# Searching among crystals that contain indium for a target minimum direct gap

Among 14 crystals that contain indium, we look for a minimum direct gap of 2.41 eV, allowing a tolerance of 0.08 eV. The minimum direct gap is computed with RPBE in GPAW, one candidate at a time. Prior to these calculations, the structures were relaxed with PBEsol.

As a guide, the known values of the mean atomic mass are listed below for each candidate.

```
candidate   structure  mean atomic mass (u)
ScInSiSnO7         P1                  38.1
In2O3            Ia-3                  55.5
In2GeSnO7          Cm                  48.5
AlIn2As3         P3m1                  80.2
ScGa2InO6       P-3m1                  39.5
AlGaInN3         P3m1                  42.3
AlGa5In2P8       P3m1                  53.3
AlIn2N3          P3m1                  49.8
Ga2In3P5         Imm2                  63.9
Ga3InO6            Cm                  42.0
CrIn2O6         P-31m                  42.0
AlInAs2           R3m                  72.9
LuGa2InO6       P-3m1                  52.5
AlGaIn2Se6         Cm                  80.0
```

Earlier results for crystals that contain indium show that those with a higher mean atomic mass mostly have a smaller minimum direct gap. This tendency guides the choice among the candidates.

The search begins with In2GeSnO7. Its minimum direct gap is 2.01 eV.

Because this is too low, the search moves to Ga3InO6, a crystal with a lower mean atomic mass of 42.0 u. Its result is 2.09 eV.

This is too low, so a crystal with a lower mean atomic mass comes next: ScInSiSnO7, whose mean atomic mass is 38.1 u. It gives 3.13 eV.

The value exceeds the target, so we turn to a higher mean atomic mass and calculate ScGa2InO6 (39.5 u), which yields 2.46 eV.

This crystal matches the target of 2.41 eV within the tolerance and is the one that was looked for.